**The minimum optical phonon frequency of CoSi2 (fluorite) as a function of pressure: work so far**

Using r2SCAN in the unnamed plane-wave code, we search for the pressure that brings the minimum optical phonon frequency of CoSi2 (fluorite) to 378 cm⁻¹, accepting any result within 2 cm⁻¹. The available settings are 0, 3, 6 and 12 GPa, and any answer must come from this list.

Our first calculation was done at 0 GPa. It gives 339 cm⁻¹. The first run already used the setting at the end of the range, and its value came out too low. Only settings on one side remain, so the next run used 3 GPa, which gave 350 cm⁻¹. Taking a straight line through the last two runs, we expect the target near 10.6 GPa. The run at 12 GPa, the nearest setting available, gives 377 cm⁻¹. The value is within the tolerance, and we stopped the search at this point, after three runs in total.

Here is the full list of runs described in this section, in the order in which they were carried out.

```
pressure (GPa)	min. optical phonon at Γ (cm⁻¹)
0	339
3	350
12	377
```